We searched for the biaxial strain in the (0001) plane that brought the volume per atom of AlGaSeS (P3m1) to 23.644 Å³, within 0.060 Å³, using r2SCAN+D3(BJ) calculations performed with GPAW. The grid of settings comprised -1.2, 0, +1.2 and +2.4 % only.

At 0 %, the initial calculation yielded 23.208 Å³. The result was too low. It is known that stretching a crystal usually gives it more volume. The search therefore moved to +1.2 %, and this run gave 23.615 Å³. With this result inside the tolerance, the search ended.